### Finding the strain along [0001] under uniaxial stress that gives Ta3WC4 (R-3m) a chosen transverse strain

For Ta3WC4 (R-3m) we are looking for the strain along [0001] under uniaxial stress that gives a transverse strain of 0.325 %, with a tolerance of 0.070 %. The calculations use PET-MAD-S 1.6 in UPET 0.3.1. The list of possible settings is short: -2, -1, +1 and +2 %. Nothing outside that list can be run.

At −2 %, our first calculation comes out at 0.669 %.

The value so far is too high. We know that a crystal that is stretched in one direction usually shrinks across it, so the next setting should be on the side this points to. That is −1 %, and it gives 0.339 %.

This is close enough to 0.325 %, and we can stop after two runs.